To determine the biaxial strain in the (110) plane at which TaCo3 (Cu3Au type) attains a Fermi velocity of 3.000 ×10⁵ m/s, within 0.008 ×10⁵ m/s, a series of r2SCAN+rVV10 calculations was carried out in VASP 6.6.1. All calculations start from geometries that had been relaxed with PBEsol. Calculations are available only at -1.5, -0.75, 0, +0.75 and +1.5 %, so the search is confined to these settings.

At 0 %, the initial run yields 3.047 ×10⁵ m/s. Since the value exceeds the target and one run gives no indication of direction, the next calculation is placed at +0.75 %, yielding 3.002 ×10⁵ m/s. This meets the target: at +0.75 % the value is 3.002 ×10⁵ m/s, reached after two runs.